### Searching over the biaxial strain in the (100) plane to reach a target strain normal to the plane for MgGeO3 (Cmcm)

We searched for the biaxial strain in the (100) plane at which MgGeO3 (Cmcm) had a strain normal to the plane of 0.11 %, allowing a deviation of 0.02 %. All runs used TPSS in VASP. We restricted ourselves to -1, -0.5, +0.5 and +1 %, because no calculations could be carried out at any other setting.

We began with a run at +0.5 %, which gave −0.11 %. We were too low at this stage. Since a crystal that is stretched in a plane usually gets thinner across it, we moved to −1 %, on the side that should correct this. That run gave 0.25 %.

A straight line through the last two runs reached the target at about −0.42 %. The nearest setting available was −0.5 %, which gave 0.12 %. That was close enough, and the search ended here.